Which of 11 films that contain selenium has an electron affinity of 3.013 eV, within 0.060 eV? We calculated the electron affinity with LDA in GPAW, one candidate at a time. The crystal structures had previously been relaxed with PBEsol.

Earlier calculations provide the band gap for all candidates, as summarised below.

```
candidate          crystal structure                    film  band gap (eV)
ZnBe2CdTe3Se(010)                 Cm                   4.1 Å            2.8
Zn2TeSe(11-20)                  P3m1                   8.3 Å            1.9
Sb4Te3Se3(010)                  C2/m                   8.3 Å            0.8
MgZn3Se2S2(11-20)               P3m1                   9.8 Å            2.1
Zn2SeS(110)                        –   8 Å, S at the surface            1.9
ZnTl2GeSe4(100)                I-42m                  11.9 Å            0.5
Bi2Sb2Te3Se3(010)               C2/m                   8.4 Å            0.6
GaAgSe2(110)                   I-42d                   4.2 Å            2.1
TlBiTeSe(11-20)                  R3m                   6.5 Å            0.2
CsHgSe(001)                        –  7 Å, Cs at the surface            1.0
GeSe2(110)                      Pa-3                   9.6 Å            0.5
```

Earlier results for films that contain selenium show that those with a larger band gap mostly have a smaller electron affinity. This trend was used to guide the choice among the candidates. The search started with Sb4Te3Se3(010), whose electron affinity comes out as 4.079 eV. Since the result is too high, Zn2SeS(110), whose band gap is larger at 1.9 eV, was calculated next, giving 4.232 eV. The value for Zn2SeS(110) departs further from the target, against the expected trend, so the band gap evidently does not determine the outcome alone. As the result exceeds the target, we turned to a crystal with a larger band gap, namely ZnBe2CdTe3Se(010) (2.8 eV), which yields 2.974 eV. Thus ZnBe2CdTe3Se(010), with a result of 2.974 eV, fulfils the target of 3.013 eV.